Using UPET 0.3.1 at the PET-OMAD-S+D3(BJ) level, we searched for the pressure giving SiTeO4 (Cmmm) a lattice parameter a of 6.584 Å, within 0.003 Å. The settings open to us are limited to 0, 5, 10, 15 and 20 GPa.

The run at 0 GPa comes out at 6.639 Å. Because pressure usually shortens the lattice parameters, a result that is too high calls for a move towards 10 GPa. That run gives 6.596 Å. Drawing a straight line through the last two results suggests about 12.8 GPa. The nearest setting we can use is 15 GPa, giving 6.583 Å. That meets the tolerance, and the search finishes after three runs.